Which of 13 crystals that contain silicon has a density of 5.700 g/cm³, within 0.200 g/cm³? To answer this, the density of one candidate after another is calculated with PBE in VASP. The mean atomic mass is already known for each candidate and is listed in the following table.

| candidate | mean atomic mass (u) |
|---|---|
| LuNb3Si3 (Pm-3m) | 76.8 |
| TiSi2 (P-6m2) | 34.7 |
| CrSiS (P4mm) | 37.4 |
| Nb2Si (cubic Laves) | 71.3 |
| ZrSi2O6 (C222) | 27.0 |
| AlSiN (Pmmm) | 23.0 |
| LuBeSi4 (P6/mmm) | 49.4 |
| Si3Ge (Cu3Au type) | 39.2 |
| Be2TlSi2 (I4/mmm) | 55.7 |
| Ti2Si (antifluorite) | 41.3 |
| Li4Si (R3m) | 11.2 |
| Si2S (P6_3/mmc) | 29.4 |
| Zn4SiN (F-43m) | 50.6 |

Among crystals that contain silicon, a higher mean atomic mass has mostly gone together with a higher density in earlier results, and the search uses this as a guide.

1. The search starts with Ti2Si. Its calculated density is 3.890 g/cm³.
2. Since the last result is too low, Be2TlSi2 is chosen next for its higher mean atomic mass of 55.7 u. The calculation gives 5.746 g/cm³.

That value is close enough to the target of 5.700 g/cm³, so this crystal is the one sought.